Search among crystals of space group F-43m for a target longitudinal speed of sound

Among 13 crystals of space group F-43m, a crystal is sought whose longitudinal speed of sound is 8.951 km/s, within 0.200 km/s. Each candidate is calculated in turn with PET-OMAD-S, using UPET 0.3.1.

From earlier calculations, the candidates have the following values of mean nearest-neighbour distance.

| candidate | mean nearest-neighbour distance (Å) |
|---|---|
| ZrSi4GeN8 | 1.8976 |
| Be5Co | 2.1424 |
| AlAgPtRu | 2.6641 |
| NaLiSiH6 | 1.7389 |
| VAlRe2 | 2.6271 |
| MgAl4CdS8 | 2.4236 |
| Li2AlPd | 2.6130 |
| Li2AlRh | 2.5689 |
| Y4MgZnSe8 | 2.6125 |
| GaAgPtRu | 2.6683 |
| Cd8Te6SeS | 2.6839 |
| MgZnAl4O8 | 1.9234 |
| Li2ZnGe | 2.6299 |

Within crystals of space group F-43m, earlier data show that crystals with a larger mean nearest-neighbour distance mostly have a lower longitudinal speed of sound. This is used to direct the search.

The calculation for VAlRe2, the first candidate, gives a longitudinal speed of sound of 5.096 km/s. As the value is below the target, MgZnAl4O8 is tried next, having a smaller mean nearest-neighbour distance (1.9234 Å). It yields 8.984 km/s. This crystal is the one sought, and the search ends here.